Using PBEsol in Quantum ESPRESSO, the electron affinity is calculated for one candidate after another, in order to find which of 13 films that contain zirconium reaches 4.0 eV within 0.1 eV.

The band gap of each candidate is known from earlier calculations and is listed below.

| candidate | crystal structure | film | band gap (eV) |
|---|---|---|---|
| BaCaZr2O6(100) | Imm2 | 8.8 Å | 3.5 |
| ZrCu2WO6(11-20) | R-3 | 10.4 Å | 1.0 |
| BaSrZrTiO6(100) | I-4 | 11.4 Å | 2.9 |
| ZrO2(010) | P2_1/c | 5.2 Å | 2.3 |
| Ba2ZrO4(001) | I4/mmm | 20.2 Å | 2.9 |
| Zr2SO3(100) | – | 10 Å, S at the surface | 1.3 |
| ZrTiO4(100) | – | 10 Å, O at the surface | 2.4 |
| ZrSi3O8(100) | Cmmm | 9.1 Å | 2.0 |
| Ca2ZrSnS6(010) | P2_1/c | 3.5 Å | 1.0 |
| ZrTiS4(010) | P2_1/m | 7.3 Å | 0.9 |
| ZrGeO4(010) | Cmmm | 6.7 Å | 1.9 |
| Zr3Hf3Se4O8(001) | – | 8 Å, Se at the surface | 1.5 |
| Zr4As4C(100) | I4/mmm | 9.3 Å | 0.3 |

Among films that contain zirconium, the electron affinity has in earlier results mostly fallen as the band gap rises, and the search is guided accordingly. For ZrCu2WO6(11-20), the first candidate, the calculation gives 4.7 eV. To lower the result, the search moves to a larger band gap: Zr3Hf3Se4O8(001), with 1.5 eV, gives 5.0 eV. The value for Zr3Hf3Se4O8(001) departs from the target, contrary to expectation from the band gap. Other factors evidently play a part. The search proceeds. Since the value is too high, a candidate with a larger band gap is chosen, namely ZrSi3O8(100) (2.0 eV). The calculation gives 4.9 eV. The value is too high. Taking ZrTiO4(100) next, whose band gap is 2.4 eV and thus larger, gives 4.0 eV. As this agrees with the target value of 4.0 eV within the tolerance, this crystal is the one sought.